The aim of this numerical experiment is to find, among 11 crystals that contain gallium, one whose minimum direct gap is 4.721 eV within 0.200 eV. The minimum direct gap is calculated with GLLB-SC in GPAW, one candidate at a time. All calculations start from crystal structures that had been relaxed beforehand with PBEsol. To guide the search, we use the mean atomic mass, which is known for each candidate and is shown below.

| candidate | structure | mean atomic mass (u) |
|---|---|---|
| SrGa2As2 | P2_1/c | 75.38 |
| AlGa5As6 | P3m1 | 68.76 |
| GaIn3N4 | C2/m | 58.78 |
| GaCl2 | Pnna | 46.87 |
| Ga2InN3 | P-3m1 | 49.38 |
| GaIn2P3 | P3m1 | 65.38 |
| AlGaO3 | R-3 | 28.94 |
| GaAlN2 | Pmc2_1 | 31.18 |
| AlGa2N3 | I-4m2 | 34.74 |
| VGaS4 | Cmcm | 41.48 |
| GaInN2 | R-3m | 53.14 |

Earlier results for crystals that contain gallium show that those with a higher mean atomic mass mostly have a smaller minimum direct gap, and this guides the choice of the next candidate. We begin with AlGa2N3, and the calculation gives 3.964 eV. To raise the value toward the target, a crystal with a lower mean atomic mass is chosen next: AlGaO3, at 28.94 u, which gives 6.772 eV. From the last two results on a straight line, the target lies at about 33.18 u in mean atomic mass. The run on GaAlN2 (31.18 u) gives 4.753 eV. This crystal thus meets the target within the tolerance, which concludes the search after three runs.